Calculations with PBEsol in the unnamed code were used to find the biaxial strain in the (001) plane at which the mean nearest-neighbour distance of LiInO (P4/mmm) came to 2.1582 Å, to within 0.0010 Å. Runs were available for 0, +0.5, +1 and +1.5 %, and only for these.

The first run, at 0 %, gave 2.1483 Å. The value so far was too low. Because stretching a crystal usually moves its atoms apart, the next run used +1 %, which gave 2.1608 Å. The target lay between the results at 0 % and +1 %, so +0.5 %, between them, was run next. It gave 2.1545 Å. No setting met the tolerance. The target of 2.1582 Å lay between the results for the neighbouring settings +0.5 % and +1 %, but neither was close enough. The closest was +1 %, with 2.1608 Å, and a straight line between the two results reached the target at about +0.79 %.